Selection of films with (11-20) faces that contain sulfur by ionisation energy

Which of 11 films with (11-20) faces that contain sulfur has an ionisation energy of 6.073 eV, to within 0.050 eV? To answer this, the ionisation energy is calculated for individual candidates in turn, using revPBE in GPAW 26.7.0. The geometries were taken from an earlier relaxation with PBEsol. Earlier calculations provide the band gap for each candidate. These values are given in the following table.

```
candidate,crystal structure,film,band gap (eV)
Mg2ZnS3(11-20),P-3m1,9.1 Å,1.163
MgZn2CdS4(11-20),P3m1,5.9 Å,2.688
CdZnS2(11-20),P3m1,9.8 Å,2.141
CdPbSeS(11-20),R3m,8.1 Å,1.319
GaCuSO(11-20),P3m1,3.5 Å,1.605
Pb2SeS(11-20),R-3m,4.3 Å,1.689
Zn2TeS(11-20),R3m,8.1 Å,2.002
ZnHgS2(11-20),P3m1,7.9 Å,1.691
MgZn2HgS4(11-20),P3m1,9.8 Å,1.950
MgZnHgS3(11-20),P3m1,6.0 Å,2.090
Zn4SeS3(11-20),P3m1,7.7 Å,2.669
```

Within films with (11-20) faces that contain sulfur, earlier results show a higher ionisation energy for most of those with a larger band gap. This serves as a guide in choosing among the candidates.

Starting with MgZn2HgS4(11-20), the calculation yields an ionisation energy of 5.854 eV.

Since the result falls short of the target, the next candidate should have a larger band gap. This is MgZnHgS3(11-20) (2.090 eV), which gives 5.847 eV.

Contrary to the rule of thumb, the result for MgZnHgS3(11-20) is further from the target than before. This shows that the band gap is not all that matters, and the search goes on. With the result too low, a candidate with a larger band gap is selected, namely CdZnS2(11-20) at 2.141 eV. It yields 5.989 eV.

The result lies below the target, so Zn4SeS3(11-20) is taken next because of its larger band gap of 2.669 eV. It gives 5.999 eV.

To raise the result, the next crystal has a larger band gap: MgZn2CdS4(11-20), at 2.688 eV. Its calculation gives 6.040 eV.

This is the crystal that was sought, and the search ends.